At which biaxial strain in the (001) plane does the band gap of Nb2MoO8 (Cmm2) reach 2.570 eV, within 0.010 eV? We answer this with HSE06 calculations in VASP. The setting can take the values 0, +1, +2 and +3 %, and runs at intermediate settings are not possible.

We start at 0 % and obtain 2.639 eV. Run one was made at the edge of the available settings. Its value was too high, which leaves settings on one side only. Setting +1 % comes next and gives 2.567 eV. This is within the tolerance, so the search stops here. An interpolation between the runs puts the exact value of 2.570 eV at about +0.96 %.